**Finding a crystal with a target band gap among crystals of space group I-42m**

The task is to pick, from 14 crystals of space group I-42m, a crystal whose band gap is 1.38 eV, within 0.10 eV. The band gap is computed with PBE in GPAW 26.7.0, one candidate after another. All structures used here come from an earlier relaxation with r2SCAN. Here is the mean atomic mass of every candidate, which is already available.

| candidate | mean atomic mass (u) |
|---|---|
| Si3Ge4Sn | 62 |
| LaAl2BiO6 | 50 |
| GaIn3S4 | 68 |
| GaIn3Se4 | 91 |
| Rb3TaO8 | 47 |
| Na3TaO8 | 31 |
| Li2HgSiTe4 | 94 |
| Ge4SnPb3 | 129 |
| Ga3InSb4 | 101 |
| Ga2HgS4 | 67 |
| ZnIn2Te4 | 115 |
| Zn3CdO4 | 47 |
| CdCu2SnSe4 | 84 |
| CdCu2SiTe4 | 97 |

For crystals of space group I-42m, earlier results show that those with a higher mean atomic mass mostly have a smaller band gap. That helps decide which candidate to try next. For the first calculation I took CdCu2SnSe4. The result is 0.00 eV. That falls short, so the next candidate is LaAl2BiO6, with a lower mean atomic mass of 50 u. Its result is 2.58 eV. From a straight line through the two most recent results, the target should sit at a mean atomic mass of about 66 u. The best match left is Ga2HgS4 at 67 u, giving 1.45 eV. With this result the crystal counts as a match for 1.38 eV, and no further candidates need to be checked.